Which biaxial strain in the (0001) plane gives TiMoSe2S2 (P-6m2) the wanted density of states near the Fermi level

The aim was to find the biaxial strain in the (0001) plane at which the density of states near the Fermi level of TiMoSe2S2 (P-6m2) reached 0.137 states/eV per atom, within 0.005 states/eV per atom. Calculations with r2SCAN in VASP were used. Structure relaxation had been done earlier with PBE+D3(BJ). Runs were possible only at -3, -2, -1 and 0 %.

The search started at 0 %, which gave 0.106 states/eV per atom. The search opened at an extreme setting. The value there was under the target, so the next run moved inward to −2 %, which yielded 0.174 states/eV per atom. A linear estimate from the last two runs put the target near −0.9 %. The run at −1 %, the closest setting available, gave 0.134 states/eV per atom. The result fell inside the tolerance, so no further runs were made. The search took three runs.

For reference, each run is listed below in order of execution.

| strain (%) | DOS within 0.2 eV of the Fermi level (states/eV per atom) |
|---|---|
| 0 | 0.106 |
| −2 | 0.174 |
| −1 | 0.134 |